Question: which of 13 crystals that contain oxygen has a bulk modulus of 121.19 GPa, within 4.00 GPa? The bulk modulus is calculated one candidate at a time with MACE-MPA-0 in MACE.

The candidates and their formation energies, as found in earlier calculations, are as follows.

```
candidate,structure,formation energy (eV/atom)
Li8SiGeO8,Amm2,-2.29
CdSnO3,R32,-1.55
ThGeO4,I4_1/amd,-2.96
LaLuSc2Al4O12,C2/m,-3.36
Ba3Ta2PbO9,P-3m1,-2.85
Ba3GeSnB6O16,P1,-2.60
Y4BiAsO4,C2/m,-2.75
Ba3AlO5,I4/mcm,-2.72
MgHfO3,Cmce,-3.29
Ca4BiSbO,I4mm,-1.61
Be2AlGa3O8,Pm,-2.44
Mg2HfSiO6,Cc,-3.06
SiSn6O8,F-43m,-1.74
```

Earlier results for crystals that contain oxygen show that those with a higher formation energy mostly have a lower bulk modulus. This guides the choice of the next candidate.

The search starts at Mg2HfSiO6, which gives a bulk modulus of 100.45 GPa. Too low. LaLuSc2Al4O12, whose formation energy is -3.36 eV/atom, is lower in formation energy and gives 166.31 GPa. Drawing a straight line through the last two results gives about -3.15 eV/atom for the formation energy. Of those left, MgHfO3 (-3.29 eV/atom) is nearest: 120.17 GPa. The result is close enough to 121.19 GPa, and the search ends with this crystal.